**Adjusting biaxial strain in the (110) plane to reach a target minimum direct gap in SiC (zinc blende)**

The aim is to find the biaxial strain in the (110) plane at which the minimum direct gap of SiC (zinc blende) reaches 5.15 eV, within 0.01 eV, using AK13 calculations in VASP. Relaxation of the structures had been done with r2SCAN before this step. For now, the runs are limited to the settings 0, +0.5, +1 and +1.5 %.

Starting at +1 %, the calculation gives 5.08 eV. Since the value is too low and a single run gives no direction, +0.5 % is tried next, with a result of 5.15 eV. Being within the tolerance, this result concludes the search.